Calculations with r2SCAN in the unnamed code are made for one candidate at a time, to find which of 12 crystals that contain magnesium has a minimum optical phonon frequency of 39.0 cm⁻¹ within 5.0 cm⁻¹. Values of the volume per atom, obtained in earlier calculations, are given for each candidate in the following table.

```
candidate    structure  volume per atom (Å³)
MgZn4O5           C2/m                 9.635
MgPb3Te2Se2        R3m                29.930
MgSnSe3            R-3                24.643
MgZn2Se3          P3m1                23.880
MgBe2P2          P-3m1                14.269
Li2MgSn         P4/mmm                19.121
MgSiN2             R3m                10.800
MgGePN            P3m1                16.787
MgSnN2             R3m                14.062
MgGeN2             R3m                11.924
Mg2Zn3SeS4         R3m                21.433
MgCl2             Pnnm                21.698
```

For crystals that contain magnesium, a larger volume per atom has mostly been found together with a lower minimum optical phonon frequency. The next candidate is chosen on this basis.

For MgZn2Se3, taken first, the minimum optical phonon frequency is found to be 48.1 cm⁻¹. Too high a value is obtained, so the search moves to a larger volume per atom. For MgSnSe3, with 24.643 Å³, the result is 66.2 cm⁻¹. For MgSnSe3, the value departs from the target against expectation. Evidently more than the volume per atom matters, and further candidates are calculated. As the value is too high, MgPb3Te2Se2 is calculated next, its volume per atom being larger at 29.930 Å³. The result is 35.5 cm⁻¹. The target value of 39.0 cm⁻¹ is reached with this crystal, after three runs in total.